A crystal with a target Debye temperature from a set of crystals that contain vanadium

The aim is to find which of 13 crystals that contain vanadium has a Debye temperature of 361.21 K, within 20.00 K. The Debye temperature is calculated with PBEsol in the unnamed code, one candidate at a time.

The candidates, with their known mean atomic mass:

| candidate | mean atomic mass (u) |
|---|---|
| Nb2VNi (Ama2) | 73.9 |
| V7Rh (Im-3m) | 57.4 |
| MgVO2 (C2/m) | 26.8 |
| ZrVN2 (P4/mmm) | 42.5 |
| VWPC (R3m) | 69.4 |
| TiVC2 (P4/mmm) | 30.7 |
| V3Rh5 (Amm2) | 83.4 |
| TaVC2 (P-3m1) | 64.0 |
| TaVC (P3m1) | 81.3 |
| NbV5Ni2 (P-4m2) | 58.1 |
| VIrRuGe (P4mm) | 104.2 |
| V2W3C5 (P-6m2) | 71.3 |
| VWN2 (Imm2) | 65.7 |

The choice is guided by earlier results for crystals that contain vanadium: where the mean atomic mass is higher, the Debye temperature is mostly lower.

The first candidate is TaVC, with a Debye temperature of 489.08 K. This is too high, so a crystal with a higher mean atomic mass is next: VIrRuGe, at 104.2 u. It gives 365.26 K. The result is within tolerance, and the search ends with this crystal after two runs.